# The strain along [11-20] under uniaxial stress at which SiGe11 (P3m1) reaches a desired uniaxial stress

To find where the uniaxial stress of SiGe11 (P3m1) comes to -1.75 GPa, within 0.20 GPa, we vary the strain along [11-20] under uniaxial stress and calculate each setting with PBE in the unnamed plane-wave code. Each candidate setting must come from this list: -1.5, -0.75, +0.75 and +1.5 %.

A first calculation at +1.5 % yields 1.77 GPa.

The value so far is too high. Since more stretching needs more tensile stress, the next run moves to -0.75 %, which gives -0.94 GPa.

A straight line through the last two runs reaches the target at about -1.42 %. The nearest available setting is -1.5 %, and it gives -1.85 GPa.

That is within the tolerance, so the search stops here.

The following table collects each calculation from the text, in the sequence in which it ran.

```
strain (%)  uniaxial stress (GPa)
1.5                          1.77
-0.75                       -0.94
-1.5                        -1.85
```